### Which of the crystals of space group Pmm2 has the required electron mean free path at 300 K

The task is to find which of 15 crystals of space group Pmm2 has an electron mean free path at 300 K of 3.87 nm, within 0.70 nm. The electron mean free path at 300 K is computed with PBEsol in the unnamed code, one candidate at a time.

For each candidate we already have the Drude plasma energy from previous calculations, as listed here:

```
candidate	Drude plasma energy (eV)
CuAu3	8.2
TaMoN2	4.8
Al2CuAg	6.1
AgPtMo2	4.5
NbMoN2	5.0
VWC2	5.0
Ni2SiGe	5.3
WMoSiGe	3.4
NiIrSi2	4.7
AuPd3	4.9
PtRhMo2	5.9
NiPdSi2	5.3
TaWC2	5.1
PtIrWMo	5.4
Cu3Au	7.7
```

We rely on a trend seen earlier for crystals of space group Pmm2: where the Drude plasma energy is higher, the electron mean free path at 300 K is mostly longer as well. This helps decide which candidate comes next. First up is VWC2, with a calculated electron mean free path at 300 K of 2.95 nm. The result falls short, so we pick TaWC2, with a higher Drude plasma energy of 5.1 eV. Its result is 3.55 nm. That result is within the tolerance, so this crystal is the one sought.